The aim is to find the thickness of a film with (11-20) faces at which the mean nearest-neighbour distance of TiNbAl2Ru4 (R-3m) reaches 2.4993 Å, within 0.0040 Å. This is determined by calculations with SevenNet-l3i5 in SevenNet. The set of admissible settings is restricted to 4.3, 6.4, 8.6 and 10.7 Å.

The first run, at 8.6 Å, gives 2.5686 Å. The result lies above the target. To establish which way the value moves, a further run is made at 4.3 Å. It yields 2.4993 Å. As this lies within the tolerance, the search terminates here.